To find the strain along [111] under uniaxial stress that brings the density of TiW (CsCl type) to 11.816 g/cm³ (within 0.007 g/cm³), I ran a series of RPBE calculations in GPAW 26.7.0. The only settings I can do runs at are -2.4, -1.2, 0, +1.2 and +2.4 %.

At −1.2 % the first calculation gives 11.791 g/cm³. So far the value is too low. We know that stretching a crystal usually lowers its density, so the next setting I tried was −2.4 %. It gave 11.820 g/cm³.

This is close enough to 11.816 g/cm³, so no further runs were needed. For exactly 11.816 g/cm³, interpolation between the runs gives about −2.23 %.